Screening crystals of the CsCl type for a chosen value of volume per atom

I looked for a crystal among 10 crystals of the CsCl type whose volume per atom is 17.41 Å³, allowing 0.20 Å³ either way, using HSE06 in the unnamed plane-wave code on one candidate at a time.

The candidates and their mean atomic masses, which are already known:

| candidate | mean atomic mass (u) |
|---|---|
| TaPd | 144 |
| ScCu | 54 |
| LiPd | 57 |
| VRu | 76 |
| CuPd | 85 |
| InPd | 111 |
| PbSe | 143 |
| AlFe | 41 |
| VMo | 73 |
| ScCo | 52 |

I rely on a trend seen in earlier results for crystals of the CsCl type: those with a higher mean atomic mass mostly have a larger volume per atom.

I start with AlFe, which gives 11.42 Å³.

That is too low, so I take a crystal with a higher mean atomic mass: CuPd, with 85 u. It gives 13.53 Å³.

Too low, so I move to a higher mean atomic mass and pick InPd (111 u). The result is 17.49 Å³.

So this is the one, found after three runs.